# Target effective electron mass: a search among crystals that contain phosphorus

The task is to find a crystal with an effective electron mass of 1.18 mₑ, within 0.03 mₑ, among 12 crystals that contain phosphorus. Calculations run one by one with PBEsol in Quantum ESPRESSO. The crystal structures were relaxed beforehand with PBE. Known band gaps from earlier calculations, listed by candidate:

| candidate | structure | band gap (eV) |
|---|---|---|
| Al6Sb3As2P | Cm | 0.32 |
| GaInP2 | R3m | 0.45 |
| B4P3N | P-43m | 0.48 |
| Ga3As2P | P3m1 | 0.45 |
| Al3AsP2 | P3m1 | 1.25 |
| Al4AsP3 | R3m | 1.22 |
| Li2TaPO6 | R3 | 3.32 |
| Al6Sb3AsP2 | Cm | 0.31 |
| K2PH4N | Pm | 2.01 |
| Al3As2P | P3m1 | 1.30 |
| ScInPN | P3m1 | 0.72 |
| GaInP2 | P-4m2 | 0.66 |

Known trend for crystals that contain phosphorus: band gap and effective electron mass mostly rise together. The choice of candidates follows this.

The first candidate is GaInP2 (P-4m2). Its effective electron mass comes out as 0.06 mₑ. Too low. So the next pick has a larger band gap. Li2TaPO6, with 3.32 eV, gives 1.18 mₑ. This is the crystal the search was for. The search ends.